**Search over biaxial strain in the (001) plane for a given volume per atom of Al4AsP3 (P-4m2)**

The runs below seek the biaxial strain in the (001) plane at which Al4AsP3 (P-4m2) has a volume per atom of 21.734 Å³, within 0.020 Å³. All of them were carried out with PBE in CP2K. Because runs are possible only at 0, +0.75, +1.5 and +2.25 %, any setting outside this list lies beyond what the data set can address.

The search begins at 0 %, where the result is 21.558 Å³. The value so far was too low, and since stretching a crystal usually gives it more volume, the search moved to +0.75 %, which gave 21.726 Å³. As this lies within the tolerance of the target, the search ended at this point.